Sought: the biaxial strain in the (001) plane at which Zn5TeSe3S (Imm2) has a band gap of 1.044 eV, within 0.006 eV. Calculated with LDA in SIESTA. The settings open to calculation are -1.5, 0, +1.5 and +3 %, and no others.

The first run, at 0 %, gives 1.120 eV. Too high, with no direction known from one run. A second run at +1.5 % yields 1.148 eV. The change was in the wrong direction. A run at -1.5 % yields 1.044 eV. This is within the tolerance. The search is complete after three runs.